This search determines which of 15 crystals of space group P6_3/mmc that contain carbon reaches a transverse speed of sound of 11.80 km/s within 0.10 km/s. The transverse speed of sound is obtained with PET-MAD-S 1.6 in UPET, for one candidate per run. Each candidate is listed with its mean atomic mass, which does not need to be calculated.

```
candidate  mean atomic mass (u)
Ta3Al3C5                     62
HfNb2C                       94
TiNb2AlC2                    47
Ta4SiC3                      98
TiAlMo2C2                    48
TaC                          96
Nb3Al3C5                     38
Zr2RuC                       74
Hf4SiC3                      97
V4SiC3                       33
C                            12
Ti4SiC3                      32
Ti2Al3C4                     25
LuAl3C3                      42
AlW3C2                      100
```

Selection rule, valid for crystals of space group P6_3/mmc that contain carbon: a higher mean atomic mass mostly indicates a lower transverse speed of sound, according to earlier results.

The first candidate is Zr2RuC. Its transverse speed of sound is 3.34 km/s. Below target. Selecting a lower mean atomic mass: Ti2Al3C4, mean atomic mass 25 u, result 6.14 km/s. The value is too low. C, with its lower mean atomic mass of 12 u, is calculated next and yields 11.83 km/s. The value lies within the tolerance around the target of 11.80 km/s, so this crystal is the one sought.